We search among 13 crystals that contain cadmium for one with a band gap of 1.970 eV within 0.080 eV, computing one candidate after the other with PBEsol in VASP.

We start from the mean nearest-neighbour distance of the candidates, which earlier calculations provide and the following table shows.

```
candidate             mean nearest-neighbour distance (Å)
Cd2SiGeP4 (I-4)                                    2.3369
ZnAl4CdO8 (Cm)                                     1.9118
MgZn3Cd2S6 (P31m)                                  2.3656
Mg3CdSiSnO8 (R3m)                                  1.8916
BaCdPb2 (Amm2)                                     3.2035
Ti3CdC (Pm-3m)                                     2.2696
Mg4CdSe3S2 (I-4m2)                                 2.5106
Cd3Ag5 (Pm)                                        2.8644
NaCdSb (P4/nmm)                                    3.0179
TaCd2SbAs4 (Pmm2)                                  2.5479
ZnCdGe2P4 (I-4)                                    2.3588
CdAg3 (Cu3Au type)                                 2.9053
MgZn2Cd3Se2S4 (P3m1)                               2.4384
```

We let earlier results guide the choice: for crystals that contain cadmium, the band gap is mostly smaller where the mean nearest-neighbour distance is larger.

Cd2SiGeP4 comes first. Its band gap is 1.257 eV.

Too low, so we turn to a smaller mean nearest-neighbour distance and pick ZnAl4CdO8 (1.9118 Å). The result is 1.984 eV.

With this the target 1.970 eV is reached, and this crystal is our answer. The search uses two runs.